We wanted to find the pressure at which the lattice parameter a of Ca4CI4 (I4/mmm) came to 5.22 Å, within 0.01 Å, and answered this with SevenNet-0 calculations in SevenNet. Calculations were limited to the settings 0, 1.5, 3 and 4.5 GPa.

At 0 GPa, the first calculation gave 5.38 Å. At this stage the value was too high. It is known that pressure usually shortens the lattice parameters. The search therefore continued with 3 GPa, and the result was 5.26 Å.

According to a straight line through the two latest points, the target lay near 4.0 GPa. A run at 4.5 GPa, as close to this as possible, gave 5.22 Å. This fell within the tolerance, so the search was complete after three runs.